This section searches for the biaxial strain in the (0001) plane at which Ta2C (CdI2 type) has a density of 15.64 g/cm³, within 0.04 g/cm³. The runs use MS2 in VASP 6.6.1. At present, the runs are limited to -2, -1, 0, +1 and +2 %.

The search opens with a run at −1 %, which gives 15.39 g/cm³. So far the result is too low, and stretching a crystal usually lowers its density. This points to −2 % as the next setting. It gives 15.62 g/cm³. That is within the tolerance. The setting sought is −2 %, with 15.62 g/cm³, found after two runs.